To find the pressure giving La2SO2 (P-3m1) a maximum zone-centre phonon frequency without LO shift of 441 cm⁻¹ (tolerance 2 cm⁻¹), a series of PBEsol calculations was run in VASP. Calculations are available only at the following settings: 0, 4, 8 and 16 GPa.

The search starts at 0 GPa, with a result of 404 cm⁻¹. The first run used a setting at one end of the range, and its result was too low. Only settings on one side of it remain, so 8 GPa is run next. It gives 423 cm⁻¹. A straight line through the last two points meets the target at about 15.6 GPa, so the next run is at 16 GPa, the nearest available setting. It gives 442 cm⁻¹. The deviation from the target is within the tolerance, which ends the search.

The following table lists all runs in chronological order.

```
pressure (GPa),"max. phonon at Γ, no LO shift (cm⁻¹)"
0,404
8,423
16,442
```